The task was to set the share of Si replaced by Ge so that MnFe2Si (Heusler) had a density of 8.17 g/cm³, within 0.06 g/cm³. Calculations with PBEsol in VASP answered it. The available settings were 0, 33.3, 66.7 and 100 %. No others could be used.

The first run was at 0 %. It gave 7.68 g/cm³.

The first run sat at the edge of the available settings, and its value came out too low. That left one side to search. 33.3 % came next and gave 8.13 g/cm³.

The run at 33.3 % gave 8.13 g/cm³ and met the target. We stopped after two runs.